The aim is to find, among 8 crystals that contain niobium, one with a volume per atom of 17.3 Å³, to within 0.1 Å³. The volume per atom is calculated with r2SCAN in the unnamed code, one candidate at a time. Listed below is the mean atomic mass of each candidate, known beforehand.

| candidate | mean atomic mass (u) |
|---|---|
| Nb4P3C (P3m1) | 60 |
| YScNb2O8 (P2) | 37 |
| TaNbAg2 (P4/mmm) | 122 |
| Sr2NbPbO6 (P4/mmm) | 57 |
| Hf3NbC4 (Pm-3m) | 85 |
| Sr3MgNb2O9 (P-3m1) | 41 |
| NbV3Si4 (Pmmm) | 45 |
| Nb2Al3Cu (P6_3/mmc) | 55 |

The choice is guided by earlier results for crystals that contain niobium: where the mean atomic mass is higher, the volume per atom is mostly larger too. Candidate one is Sr2NbPbO6: 14.7 Å³. Below target. Next is Hf3NbC4, whose mean atomic mass is higher, at 85 u. It returns 12.1 Å³. Hf3NbC4 runs against the expected trend and moves away from the target. Other factors besides the mean atomic mass play a part. The search continues. As the value is below the target, TaNbAg2 is chosen next for its higher mean atomic mass of 122 u. It yields 17.3 Å³. The search ends with this crystal, which meets the target after three runs.